Setting the density of states near the Fermi level of Al2Ni (Immm) by variation of thickness of a film with (001) faces

Task: find the thickness of a film with (001) faces at which Al2Ni (Immm) has a density of states near the Fermi level of 0.475 states/eV per atom (tolerance 0.010 states/eV per atom). Calculations are run with PBE in VASP 6.6.1. Runs are possible only at the following settings: 4, 8, 12 and 16 Å.

Run 1, at 8 Å: 0.564 states/eV per atom. This is too high. The direction is not known from one run, so a second run is made at 16 Å. It gives 0.478 states/eV per atom. This falls within the tolerance, so no further settings were tried.